A band gap of 2.0 eV, within 0.1 eV, is sought among 8 crystals of space group Imm2 that contain nitrogen, calculating the candidates one by one with rev-vdW-DF2 in Quantum ESPRESSO 7.5.

Earlier calculations give the formation energy of each candidate, as listed in the table below.

```
candidate  formation energy (eV/atom)
AlB3N4                        -0.9607
AlB3SbN3                      -0.4437
InB7N8                        -0.5514
AlB3AsN3                      -0.6989
B4PN3                         -0.7318
B4P3N                         -0.1727
AlB3PN3                       -0.8299
AlB7N8                        -1.0644
```

The choice is guided by earlier results for crystals of space group Imm2 that contain nitrogen, in which the band gap is mostly smaller where the formation energy is higher.

First, AlB3SbN3 is calculated, giving 0.7 eV.

Since the result is too low, AlB3PN3 is taken next, with its lower formation energy of -0.8299 eV/atom. It gives 1.2 eV.

This result is too low, so a crystal with a lower formation energy is taken next: AlB7N8, with a formation energy of -1.0644 eV/atom. It gives 2.0 eV.

The result meets the target of 2.0 eV within the tolerance, so this is the crystal sought.